### AlTe (rock salt): share of Te replaced by S needed for a given mean nearest-neighbour distance

AlTe (rock salt), mean nearest-neighbour distance. Want 2.78 Å, within 0.02 Å. Will scan share of Te replaced by S. PET-OMat-S calculations in UPET. The available settings are 0, 25, 50, 75 and 100 %. Nothing in between can be run.

Initial setting 75 %. Got 2.71 Å. Value too low so far. Direction unknown, so tried 100 %. Got 2.60 Å. A line through the last two points hits the target near 59 %. Closest option is 50 %. Got 2.79 Å. Close enough to 2.78 Å. Search done after three runs.

Here are the runs in the order they were done.

```
share replaced (%)  mean nearest-neighbour distance (Å)
75                                                 2.71
100                                                2.60
50                                                 2.79
```